For 15 crystals of four elements I look for a band gap of 0.419 eV, allowing 0.100 eV. The band gap is calculated in VASP 6.6.1 with r2SCAN, one candidate after another. The table below gives the known mean atomic mass of all candidates.

```json
[
  {"candidate": "ZnCdC2N4 (P-3m1)", "mean atomic mass (u)": 32},
  {"candidate": "YSc2Al3N6 (P2/m)", "mean atomic mass (u)": 29},
  {"candidate": "CaGaSnH (P3m1)", "mean atomic mass (u)": 57},
  {"candidate": "Si5Ge3SnC3 (P3m1)", "mean atomic mass (u)": 43},
  {"candidate": "HfTi2V2Si3 (Pmmm)", "mean atomic mass (u)": 58},
  {"candidate": "HfTiGe2O6 (Fm-3m)", "mean atomic mass (u)": 47},
  {"candidate": "LiScPb2O6 (P-31m)", "mean atomic mass (u)": 56},
  {"candidate": "Sr2MgSn2O7 (P-42_1m)", "mean atomic mass (u)": 46},
  {"candidate": "Hf2NbWO8 (Cm)", "mean atomic mass (u)": 63},
  {"candidate": "TiNbV2Si4 (Pmm2)", "mean atomic mass (u)": 44},
  {"candidate": "GaIn4B3N8 (P3m1)", "mean atomic mass (u)": 42},
  {"candidate": "TiNb2WC4 (P3m1)", "mean atomic mass (u)": 58},
  {"candidate": "Ta4GaTe4Se4 (F-43m)", "mean atomic mass (u)": 125},
  {"candidate": "Cu4GeSnTe6 (Cm)", "mean atomic mass (u)": 101},
  {"candidate": "Al12SbAs2P9 (Cm)", "mean atomic mass (u)": 36}
]
```

Earlier results for crystals of four elements show that those with a higher mean atomic mass mostly have a smaller band gap, and I use this to guide the choice.

The first candidate is TiNb2WC4, and its band gap comes out as 0.000 eV. The value falls short of the target. Next comes HfTiGe2O6, with a lower mean atomic mass of 47 u, and it gives 2.046 eV. From the last two results, a straight line points to a mean atomic mass of about 56 u. I take LiScPb2O6, whose mean atomic mass of 56 u is the closest remaining, and get 1.874 eV. That is too high, so I turn to a crystal with a higher mean atomic mass: CaGaSnH, whose mean atomic mass is 57 u. It gives 0.505 eV. So this is the crystal the search was meant to find.